Reaching a target volume per atom in InN (wurtzite) by varying the strain along [0001] under uniaxial stress

The task is to find the strain along [0001] under uniaxial stress that brings the volume per atom of InN (wurtzite) to 16.21 Å³, within 0.01 Å³. Each run is a SevenNet-0 calculation in SevenNet. Only the settings 0, +0.8, +1.6 and +2.4 % are open to us.

At 0 %, the first run yields 16.08 Å³.

At this point the value is too low. A known fact helps here: stretching a crystal usually gives it more volume. It points the search toward +1.6 %. The value for +1.6 % is 16.21 Å³. That result is close enough to the target of 16.21 Å³. The search stops here.